# Ionisation energy among films that contain tellurium

Among 11 films that contain tellurium, one with an ionisation energy of 4.79 eV, within 0.04 eV, was sought. Candidates were calculated one after another with PBEsol, using GPAW 26.7.0 with local orbitals. Structural relaxation had been done beforehand with r2SCAN.

The following table lists the band gap of every candidate, as obtained in earlier calculations.

| candidate | crystal structure | film | band gap (eV) |
|---|---|---|---|
| HgCdTe2(11-20) | P3m1 | 9.2 Å | 1.18 |
| YTeCl(11-20) | P6_3mc | 6.4 Å | 1.47 |
| PbTe(010) | NiAs type | 11.6 Å | 0.38 |
| SnPbTe2(110) | P4/mmm | 12.7 Å | 0.75 |
| Ge2BiSbTe5(010) | Cm | 12.1 Å | 0.65 |
| ZnCd2Te2Se(010) | Imm2 | 4.4 Å | 1.65 |
| Sc2GeTe4(100) | I-4m2 | 8.7 Å | 0.64 |
| GeSn2Te2Se(11-20) | P3m1 | 8.5 Å | 0.79 |
| ZnHgTeSe(11-20) | P3m1 | 4.3 Å | 2.12 |
| RbInTe2(101) | I4/mcm | 5.6 Å | 1.91 |
| Zn5Te4Se(010) | Cm | 8.5 Å | 1.84 |

The choice of candidates followed earlier results for films that contain tellurium, in which a larger band gap mostly came with a higher ionisation energy.

The search began with ZnCd2Te2Se(010), which gave 5.24 eV.

To bring the value down, HgCdTe2(11-20) was calculated next, its band gap being 1.18 eV and thus smaller. The result was 5.21 eV.

Too high. The search moved to a smaller band gap and chose Sc2GeTe4(100), at 0.64 eV, which gave 4.82 eV.

With this result the crystal sought was found, and no further candidates were calculated.